## Which biaxial strain in the (001) plane gives GaIn2S3 (Immm) the wanted volume per atom

At which biaxial strain in the (001) plane does the volume per atom of GaIn2S3 (Immm) reach 22.299 Å³, within 0.040 Å³? This is answered with PBE calculations in VASP. Calculations can be carried out only at the following settings: -1.5, -0.75, 0, +0.75 and +1.5 %.

Starting at 0 %, the result is 21.898 Å³. So far the result is too low, and stretching a crystal usually gives it more volume. This points to +1.5 % as the next setting, which yields 22.283 Å³. This is within the tolerance of the target, and the search ends.